A target Young's modulus among crystals that contain barium

The search here runs through 13 crystals that contain barium, looking for a Young's modulus of 157.8 GPa within 6.0 GPa. Each candidate is calculated in turn with MACE-MPA-0, using MACE 0.3.16.

As a starting point, here is the formation energy of each candidate from earlier calculations.

```
candidate      structure  formation energy (eV/atom)
Ba2NbRuO6         P4/mmm                     -2.4544
Ba4NbRuPb2O12     I4/mmm                     -2.1604
BaRu2Bi2          I4/mmm                     -0.0875
Ba2LaTi3O8        P4/mmm                     -3.1625
Ba3AlO5           I4/mcm                     -2.7168
Ba2InOsO6          Fm-3m                     -2.0564
BaZn2AsP            P3m1                     -0.6446
Ba2ZrHfO6          Fm-3m                     -3.4538
BaSiO3              Amm2                     -2.8106
Ba3LaTaAl3O12       Amm2                     -3.0688
CsBa2AsCl2         P-6m2                     -1.7607
Ba2CeSnO6         P4/mmm                     -2.8195
BaSrNb2O6          Fm-3m                     -2.9088
```

Earlier results for crystals that contain barium show that those with a higher formation energy mostly have a lower Young's modulus, which helps guide the choice.

1. The search starts with Ba2LaTi3O8, which gives 189.0 GPa.
2. Too high, then. Next is Ba3AlO5, whose formation energy of -2.7168 eV/atom is higher, and it yields 46.6 GPa.
3. Going by a straight line through the last two results, the target should sit at a formation energy of about -3.0648 eV/atom. Next comes Ba3LaTaAl3O12 (-3.0688 eV/atom), giving 207.3 GPa.
4. Joining the last two results with a straight line points to a formation energy of roughly -2.9604 eV/atom. That makes BaSrNb2O6, with -2.9088 eV/atom, the next choice. It returns 189.6 GPa.
5. Since the value is above the target, BaSiO3 follows, its formation energy of -2.8106 eV/atom being higher. It returns 124.5 GPa.
6. To bring the value up, a crystal with a lower formation energy is chosen: Ba2CeSnO6, at -2.8195 eV/atom. It gives 154.7 GPa.

This crystal fits, and the search ends here.